# Dependence of the effective hole mass of LiI (rock salt) on pressure

For LiI (rock salt), we seek the pressure at which the effective hole mass comes to 0.692 mₑ within 0.008 mₑ, using PBEsol calculations in VASP. Calculations are available only at 0, 1.5, 3 and 6 GPa, so the answer must be chosen from these settings.

In the first run, at 0 GPa, the value obtained is 0.750 mₑ. The opening run, at the outermost setting, returned a value that is too high. The remaining candidates all lie on one side of it, so 1.5 GPa follows, with a result of 0.695 mₑ. This meets the target of 0.692 mₑ within the tolerance, and no further runs are needed.